We search for the biaxial strain in the (100) plane that brings the density of TaP (I4_1md) to 11.648 g/cm³ ± 0.040 g/cm³. All runs use PBEsol in GPAW. Calculations can be done at -3, -1.5, 0, +1.5 and +3 % only.

A first calculation at 0 % yields 11.349 g/cm³. The last result is too low, and stretching a crystal usually lowers its density. The next setting is -3 %. It yields 11.729 g/cm³. The target is bracketed by -3 % and 0 %. A run at -1.5 %, in between, gives 11.542 g/cm³. The search ends without a match. The target of 11.648 g/cm³ sits between the results for -3 % and -1.5 %. These settings are adjacent, and neither result is close enough. The best is -3 %, giving 11.729 g/cm³. Interpolating linearly gives an estimate of about -2.4 %.